## Density of crystals of space group F-43m and selection of a candidate

The aim is to identify which of 11 crystals of space group F-43m has a density of 2.4 g/cm³, within 0.3 g/cm³. The density is calculated for one candidate at a time with PBE in VASP.

The candidates and their previously known mean atomic masses are as follows.

| candidate | mean atomic mass (u) |
|---|---|
| ScTeI4 | 113.4 |
| Al4Cu | 34.3 |
| HfS4 | 61.3 |
| In5O | 98.3 |
| Ta2Be | 123.6 |
| CsBaPd4 | 116.0 |
| Na4CoSi | 29.8 |
| Ta2Sn | 160.2 |
| Al4RuGe | 46.9 |
| Ga4PtRu | 95.8 |
| SiB5C | 13.4 |

In earlier results for crystals of space group F-43m, the mean atomic mass and the density mostly rise together: a higher mean atomic mass goes with a higher density. This trend is used in selecting the next candidate.

A first calculation for Ga4PtRu gave a density of 10.3 g/cm³. As the last result is too high, SiB5C, with a lower mean atomic mass (13.4 u), was calculated next and gave 2.5 g/cm³. This crystal reproduces 2.4 g/cm³ within the tolerance and is therefore the one that was looked for.